Finding the biaxial strain in the (001) plane at which ScTaSiGeO8 (I-4m2) reaches a set band gap

For ScTaSiGeO8 (I-4m2), the band gap depends on the biaxial strain in the (001) plane. Runs with r2SCAN in VASP find the biaxial strain in the (001) plane that gives 4.24 eV, within 0.01 eV. The choice of setting is limited to 0, +0.8, +1.6 and +2.4 %.

Start at 0 %. The run gives 4.28 eV.

The value from the first run is too high. That run used an extreme setting, so only one direction is left. We take +0.8 % next. The result is 4.23 eV. The result is close enough to the target. No further run is needed.